Among 15 crystals of space group Pm, the one with a volume per atom of 9.0 Å³, within 0.6 Å³, is sought. The volume per atom is calculated for one candidate at a time, with SevenNet-0 in SevenNet 0.13.0.

The mean atomic mass is already known for each candidate. It is listed below.

| candidate | mean atomic mass (u) |
|---|---|
| Cs2PNO6 | 40.7 |
| Zn3Pt3Sn2 | 127.3 |
| Zr2SiGeO8 | 34.3 |
| Hg4Se3S | 133.9 |
| Zn3CdO4 | 46.6 |
| Co3RuSiGe | 63.1 |
| Co2Ni3Pd3Ge8 | 74.6 |
| Co3NiC2 | 43.3 |
| Hf2Ta3CrSb2 | 149.4 |
| ScAlB2N4 | 18.7 |
| Co3PdSiGe | 64.0 |
| CaZnCd2O4 | 49.3 |
| TaNbAsP | 94.9 |
| LiSc2NbO6 | 28.6 |
| TaNbV2O10 | 38.3 |

It has been found for crystals of space group Pm that, where the mean atomic mass is higher, the volume per atom is mostly larger as well. This guides the search.

A first calculation is made for TaNbV2O10. It gives 13.5 Å³.

This is too high. So a crystal with a lower mean atomic mass is taken next: ScAlB2N4, with 18.7 u. It gives 8.6 Å³.

The crystal sought has therefore been found.